# Volume per atom of TaPt2Te6 (C2/m) as a function of pressure

LDA calculations in SIESTA 5.4.2 locate the pressure that gives TaPt2Te6 (C2/m) a volume per atom of 23.85 Å³, within 0.08 Å³. The setup permits calculations at 0, 1.5, 3 and 4.5 GPa and at no other settings.

At 0 GPa, the first run yields 25.46 Å³. The current result is too high, and pressure lowers the volume per atom. The search therefore tries 1.5 GPa next and obtains 24.82 Å³. That moves toward the target but falls short, so we continue to 3 GPa and get 24.29 Å³. The linear estimate from the last two runs puts the target near 4.2 GPa. We run the closest setting, 4.5 GPa, and get 23.85 Å³. The result lies within the tolerance, which ends the search after four runs.

The table below lists every run described above, in the order we made them.

```json
[
  {"pressure (GPa)": 0, "volume per atom (Å³)": 25.46},
  {"pressure (GPa)": 1.5, "volume per atom (Å³)": 24.82},
  {"pressure (GPa)": 3, "volume per atom (Å³)": 24.29},
  {"pressure (GPa)": 4.5, "volume per atom (Å³)": 23.85}
]
```